Which of 12 crystals that contain iodine has a width of the top valence band of 0.61 eV, within 0.06 eV? The width of the top valence band is calculated for one candidate at a time with PBEsol in the unnamed plane-wave code.

Known beforehand is the mean atomic mass of every candidate:

| candidate | structure | mean atomic mass (u) |
|---|---|---|
| AgI | zinc blende | 117 |
| KI | NiAs type | 83 |
| Rb2NaScI6 | Fm-3m | 100 |
| KI | rock salt | 83 |
| CrI3 | BiI3 type | 108 |
| CuI | wurtzite | 95 |
| SbSI | Pnma | 94 |
| KI | zinc blende | 83 |
| PbI2 | CdI2 type | 154 |
| NaI | rock salt | 75 |
| AgI | rock salt | 117 |
| Ag3SI | Pm-3m | 97 |

The candidates are crystals that contain iodine. In earlier results for such crystals, a higher mean atomic mass mostly went with a larger width of the top valence band. This rule guides the search.

The first candidate is PbI2. Its width of the top valence band comes out at 1.30 eV.

The value is too high. So the next pick is AgI (zinc blende), whose mean atomic mass is lower, at 117 u. It gives 1.87 eV.

The result for AgI (zinc blende) moved away from the target, against the rule of thumb. So the mean atomic mass is not all that counts. The search goes on. To bring the value down, we choose a crystal with a lower mean atomic mass, namely KI (NiAs type) (83 u). The result is 0.63 eV.

Its value meets the target of 0.61 eV. This is the crystal that was looked for.